At which share of V replaced by Hf does VSiGe (F222) have a density of 7.764 g/cm³? A deviation of up to 0.200 g/cm³ is accepted. The search uses SevenNet-0 calculations run in SevenNet 0.13.0. Runs are possible only at the following settings: 0, 25, 50, 75 and 100 %.

The first setting is 25 %. It yields 6.951 g/cm³.
This value is too low. One run does not show which way to go. A second run is therefore made at 50 %. It gives 7.749 g/cm³.
This matches the target of 7.764 g/cm³ closely enough. The search ends.